Using UPET 0.3.1 at the PET-MAD-S 1.6 level, I search for the biaxial strain in the (001) plane that brings the density of Zr2Ti2NbN5 (C2/m) to 7.02 g/cm³, with a tolerance of 0.01 g/cm³. The settings available to me were -3, -2, -1 and 0 %, and I have no results in between.

I start at 0 % and obtain 6.75 g/cm³. At this point my result was too low. It is known that stretching a crystal usually lowers its density, so the next setting I chose was −2 %, and it yielded 6.92 g/cm³. A straight line through the last two runs reaches the target at about −3.2 %. The nearest available setting is −3 %, which gives 7.02 g/cm³. This matches the target of 7.02 g/cm³ within the tolerance, so I stopped the search after three runs.